Sought: a crystal among 10 crystals of space group R3m with a bulk modulus of 81 GPa, to within 6 GPa. Calculations use PET-OMat-S in UPET, one candidate after another. The table lists the volume per atom for each candidate, taken from earlier calculations.

| candidate | volume per atom (Å³) |
|---|---|
| Sn4Se7S | 27.36 |
| Al2Ga3P4N | 18.95 |
| GaAlN2 | 11.20 |
| Sc4Al2InN7 | 10.86 |
| ZnCd7Te4S4 | 30.23 |
| AlIn4P5 | 25.24 |
| In2Au2SnSb | 25.85 |
| AlCoPt2 | 14.16 |
| Li2VCo3O8 | 9.48 |
| B12AsP | 9.04 |

For crystals of space group R3m, earlier results show that the bulk modulus is mostly lower when the volume per atom is larger, so the next candidate is chosen with that in mind.

1. Calculated first, Sc4Al2InN7 gives a bulk modulus of 198 GPa.
2. Too high, so the search moves to a larger volume per atom. In2Au2SnSb, at 25.85 Å³, gives 62 GPa.
3. By a straight line through the last two results, the target lies at a volume per atom of roughly 23.76 Å³. Next is AlIn4P5 (25.24 Å³), with a result of 62 GPa.
4. Since the value is too low, Al2Ga3P4N follows, with its smaller volume per atom of 18.95 Å³. The result is 83 GPa.

This crystal meets the target within the tolerance, which ends the search.